Among 9 crystals of space group Pm-3m, a crystal with a minimum optical phonon frequency of 60 cm⁻¹ is sought, within a tolerance of 6 cm⁻¹. Each candidate is calculated in turn, with HSE06 in the unnamed plane-wave code. The volume per atom of each candidate is known from earlier calculations and is listed below.

```
candidate  volume per atom (Å³)
TaV3C4                    9.387
Sr3GaO                   27.151
Mg4TeSe3                 21.921
Pd3RuSi8                 15.361
BaSr3O4                  18.228
Pd3PtSi8                 15.882
CaCd3O4                  13.179
Sc4O                     18.985
HfV3C4                    9.670
```

Among crystals of space group Pm-3m, a larger volume per atom has in earlier results mostly gone with a lower minimum optical phonon frequency, and the selection is made accordingly.

The search began with BaSr3O4. Its minimum optical phonon frequency came out as 91 cm⁻¹.

The value lies above the target. The next calculation was for Mg4TeSe3, which has a larger volume per atom (21.921 Å³), and the result was 58 cm⁻¹.

This identifies the crystal in question, and no further candidates were examined.